### Which of the crystals that contain indium has the wanted Debye temperature

Which of these 10 crystals that contain indium reaches a Debye temperature of 627 K within 10 K? Running them in turn with PET-OMat-S+D3(BJ) in UPET.

Earlier calculations give the volume per atom of each candidate. They are listed below.

| candidate | structure | volume per atom (Å³) |
|---|---|---|
| Y2VInO7 | Cm | 15.7 |
| Al2In3SbP4 | Cm | 24.7 |
| Ga2InN3 | P3m1 | 12.9 |
| LiMg6InO8 | P4/mmm | 9.8 |
| Al2InSbP2 | Imm2 | 24.3 |
| AlInSe3 | R3c | 22.7 |
| Ga4InAsP4 | I-4 | 21.7 |
| YScAlInN4 | P2/m | 11.6 |
| Al2InSbAs2 | Imm2 | 26.4 |
| InCuTeS | P1 | 25.0 |

We pick using a trend seen before in crystals that contain indium. Those with a larger volume per atom mostly have a lower Debye temperature. The trend is not assumed beyond crystals that contain indium. Began with Al2In3SbP4, which gives 306 K. This is below the target, so a crystal with a smaller volume per atom is next: Ga2InN3, with 12.9 Å³. It gives 511 K. Under target, so smaller volume per atom next. Candidate LiMg6InO8, volume per atom 9.8 Å³. Result: 766 K. Linear estimate: volume per atom near 11.5 Å³. Nearest remaining candidate is YScAlInN4, at 11.6 Å³. Got 626 K. YScAlInN4 meets the target with 626 K. Done after four runs.